## Matching a target longitudinal speed of sound within crystals that contain palladium

Among 14 crystals that contain palladium, you look for a longitudinal speed of sound of 5.189 km/s, with a tolerance of 0.080 km/s. The calculations run one by one in UPET 0.3.1 with PET-OMat-S.

We start from known values. The next table gives the mean nearest-neighbour distance of each candidate from earlier work.

```
candidate    structure  mean nearest-neighbour distance (Å)
AuPdGe2         Pmn2_1                                2.583
MnFeNi9Pd         P4mm                                2.497
Hf2PdPtSiGe       Pmm2                                2.634
FePd3             C2/m                                2.647
CoNi2Pd         P4/mmm                                2.494
NiPd2Sn         P4/mmm                                2.789
Fe2Pd3Pt3         P4mm                                2.749
Ni6Pd             Immm                                2.464
CoPd2Pt           P2/m                                2.726
Pd2PtIrSi4          Pm                                2.428
Pd6Pt2SiGe7         Cm                                2.499
InCuAgPd          P3m1                                2.721
Pd4Si3Ge        Cmc2_1                                2.469
Co2Ni3Pd2Pt       Pmm2                                2.566
```

The choice follows a trend from earlier results for crystals that contain palladium. Where the mean nearest-neighbour distance is larger, the longitudinal speed of sound is mostly lower.

First you compute FePd3 and get 4.617 km/s.

Too low, so you choose Co2Ni3Pd2Pt, whose mean nearest-neighbour distance is smaller at 2.566 Å. The calculation gives 4.973 km/s.

A straight line through the two latest results reaches the target at a mean nearest-neighbour distance of about 2.517 Å. The best match left is Pd6Pt2SiGe7 (2.499 Å), and it yields 4.403 km/s.

The result for Pd6Pt2SiGe7 moves away from the target, against the rule of thumb, so the mean nearest-neighbour distance is not all that counts. The search continues. To raise the value, you take Pd2PtIrSi4, with a smaller mean nearest-neighbour distance (2.428 Å), and obtain 5.159 km/s.

The value is close enough to 5.189 km/s, so this crystal is the answer.